The study searches 12 crystals that contain germanium for one with a transverse speed of sound of 4.099 km/s, within 0.100 km/s. We compute the transverse speed of sound for one candidate after another, using PET-MAD-S 1.6 in UPET.

The following table lists the mean atomic mass, known beforehand for every candidate.

| candidate | mean atomic mass (u) |
|---|---|
| RuGe (P2_13) | 87 |
| TiWGe2 (P4mm) | 94 |
| Zr4GeAs7 (Pm) | 80 |
| GeSnS2 (R-3m) | 64 |
| Na2CdGe (F-43m) | 58 |
| Zr4Si7Ge (Cm) | 53 |
| Si4Ge3C (P-43m) | 43 |
| GeSn2S3 (P-3m1) | 68 |
| GeSnPb2 (P3m1) | 151 |
| Cu2HgGeTe4 (Ama2) | 114 |
| Zr2Ge2PBr (P4mm) | 73 |
| Hf5GeN8 (Pm) | 77 |

Earlier work on crystals that contain germanium shows the transverse speed of sound mostly falling as the mean atomic mass rises, so candidates with a higher mean atomic mass are expected to have a lower transverse speed of sound.

For Zr4GeAs7, the first candidate, we obtain a transverse speed of sound of 3.021 km/s.

Too low. The next candidate, Si4Ge3C, has a lower mean atomic mass (43 u) and yields 4.079 km/s.

Si4Ge3C yields 4.079 km/s and so meets the target. The search takes two runs.